I went looking among 12 crystals that contain aluminium for one with a band gap of 2.4 eV (tolerance 0.2 eV), running VASP 6.6.1 with HSE03 on one candidate after another. The structures themselves come from an earlier relaxation with PBE. These are the candidates, each with its known mean atomic mass:

```
candidate,structure,mean atomic mass (u)
Al5As4P,R3m,47
Al4AsP3,Amm2,34
AlNO4,P6_3mc,17
ScAlO3,R-3,24
Y3AlIn2N6,P4mm,51
Al12SbAs8P3,Cm,47
Sc2Al2GaInN6,Amm2,34
ScAlGa2O6,R3,31
SrTiAl2O6,I-42m,29
Al3GaB2AsP5,Cm,34
InAlN2,Pmn2_1,42
TiAl2PbO6,I-42m,41
```

The choice was guided by earlier results on crystals that contain aluminium: those with a higher mean atomic mass mostly have a smaller band gap.

I started with Al3GaB2AsP5, whose band gap came out at 1.3 eV.

That was too low. I tried SrTiAl2O6 next, with a mean atomic mass of 29 u, which is lower, and found 2.5 eV.

So this is the crystal I was looking for, and I stopped after two runs.